The volume per atom of CuScO2 (R-3m) as a function of biaxial strain in the (0001) plane

Using r2SCAN-L in VASP, I searched for the biaxial strain in the (0001) plane that brings the volume per atom of CuScO2 (R-3m) to 13.088 Å³, within 0.040 Å³. The available settings are 0, +1.5, +3 and +4.5 %. No runs are possible between or beyond these values.

I began with a run at 0 % and got 12.811 Å³. The current value is too low. Stretching a crystal usually gives it more volume, so I chose +3 % as the next setting. It gave 13.371 Å³. Drawing a straight line through the last two results, I expected the target near +1.5 %. The closest setting I could use was +1.5 %, which gave 13.096 Å³. Since this lies within the tolerance, no further runs were needed. The search took three runs in total.